# Transverse strain of Ga4TeSe2S (P3m1) as a function of strain along [11-20] under uniaxial stress

The question here is at which strain along [11-20] under uniaxial stress the transverse strain of Ga4TeSe2S (P3m1) comes within 0.030 % of -0.164 %. I answered it with SevenNet-l3i5+D3(BJ) calculations in SevenNet 0.13.0. Only the settings -1, -0.5, +0.5 and +1 % are open to calculation here.

My first run was at -1 %, and the result is 0.309 %. So far the value is too high. Since a crystal that is stretched in one direction usually shrinks across it, I moved to +0.5 %, which gives -0.150 %. This is within the tolerance, so I ended the search here.